## Target density of VO (rock salt) and the biaxial strain in the (110) plane that yields it

Calculations with PBEsol in VASP 6.6.1 determine at which biaxial strain in the (110) plane the density of VO (rock salt) comes to 6.16 g/cm³ within 0.01 g/cm³. The available settings are limited to -3, -1.5, 0, +1.5 and +3 %.

A first run at 0 % gives a value of 6.04 g/cm³. So far the result is too low. From physics, stretching a crystal usually lowers its density. This points to -1.5 %, and the run gives 6.09 g/cm³. A linear estimate from the last two runs places the target near -3.6 %. We run the closest available setting, -3 %, and obtain 6.16 g/cm³. We reach the target at -3 % with 6.16 g/cm³, using three runs altogether.